## Matching a wanted effective hole mass among crystals that contain silicon

To find which of 10 crystals that contain silicon reaches an effective hole mass of 2.225 mₑ, to within 0.100 mₑ, the candidates go through r2SCAN calculations in the unnamed code one at a time.

Earlier calculations supply one number per candidate, the minimum direct gap:

```
candidate	structure	minimum direct gap (eV)
Hf3Si3N8	P-6	2.83
Cs2Ag2SiGeO6	C2	2.07
ZrSi7C8	Pm	2.16
Zr3SiO8	P4/mmm	1.25
SiPb6O8	F-43m	2.81
ScGaSiGeO7	P1	4.66
Sr3Si2Sb4	C2/c	0.79
MgSiAsP	I2_12_12_1	1.56
Si3CO8	C2	6.75
TiSi4C5	I-4m2	1.32
```

The search is guided by earlier results for crystals that contain silicon, in which a larger minimum direct gap usually came with a larger effective hole mass.

The first candidate is ZrSi7C8, with an effective hole mass of 1.104 mₑ. The result lies below the target. We move to a crystal with a larger minimum direct gap, ScGaSiGeO7 (4.66 eV), and get 2.982 mₑ. The result lies above the target. We move to a crystal with a smaller minimum direct gap, Hf3Si3N8 (2.83 eV), and get 3.112 mₑ. The result for Hf3Si3N8 moved away from the target, against the rule of thumb, so minimum direct gap is not all that counts. The search continues. Since the result is too high, the search turns to SiPb6O8, whose minimum direct gap is smaller at 2.81 eV. Its result is 2.168 mₑ. The value lies within the tolerance, which makes this crystal the answer to the search.